Finding the biaxial strain in the (0001) plane that gives Na2LiCuSe2 (P-6m2) the wanted strain normal to the plane

We look for the biaxial strain in the (0001) plane at which Na2LiCuSe2 (P-6m2) has a strain normal to the plane of 0.92 %, within 0.10 %, and run PW91 calculations in SIESTA to find it. Only -1, -0.5, +0.5 and +1 % are available as settings for the runs.

At +1 %, the first calculation yields -1.04 %.

With the value too low, we turn to -0.5 %, because a crystal that is stretched in a plane usually gets thinner across it. This run gives 0.47 %.

Fitting a straight line to the last two runs puts the target near -0.95 %. We take -1 %, the closest setting, which yields 0.97 %.

That is within the tolerance, so no further runs are needed.